In this example we search among 11 crystals that contain silver. The goal is a minimum direct gap of 0.5 eV, within 0.1 eV. We run PW91 calculations in VASP 6.6.1, one candidate after another. Before these calculations, the structures were relaxed. The method used for that step was PBEsol.

The mean atomic mass does not need to be calculated. The table below gives it for every candidate.

```json
[
  {"candidate": "TaNbAg2O6", "structure": "R-3", "mean atomic mass (u)": 58.6},
  {"candidate": "AgAuRe2O8", "structure": "I-4", "mean atomic mass (u)": 67.1},
  {"candidate": "AlAgO2", "structure": "P6_3/mmc", "mean atomic mass (u)": 41.7},
  {"candidate": "AlAgGe2O6", "structure": "R-3", "mean atomic mass (u)": 37.6},
  {"candidate": "Ga2CuAgO4", "structure": "P-6m2", "mean atomic mass (u)": 46.9},
  {"candidate": "LiAgP2S6", "structure": "C2", "mean atomic mass (u)": 36.9},
  {"candidate": "TlAgGe2O6", "structure": "R-3", "mean atomic mass (u)": 55.4},
  {"candidate": "ScAgGe2O6", "structure": "R-3", "mean atomic mass (u)": 39.4},
  {"candidate": "Ba2AgSb", "structure": "Heusler", "mean atomic mass (u)": 126.1},
  {"candidate": "AgBiTeSe", "structure": "R3m", "mean atomic mass (u)": 130.9},
  {"candidate": "InAgGe2O6", "structure": "R-3", "mean atomic mass (u)": 46.4}
]
```

We can use earlier results for crystals that contain silver. In these, a higher mean atomic mass usually comes with a smaller minimum direct gap. So the mean atomic mass helps us choose. The search starts at ScAgGe2O6. There the minimum direct gap is 2.2 eV. The result is above what we want. We turn to Ba2AgSb, which has a higher mean atomic mass of 126.1 u. Its calculation gives 0.5 eV. Here we have found the crystal we were looking for. No more candidates need checking.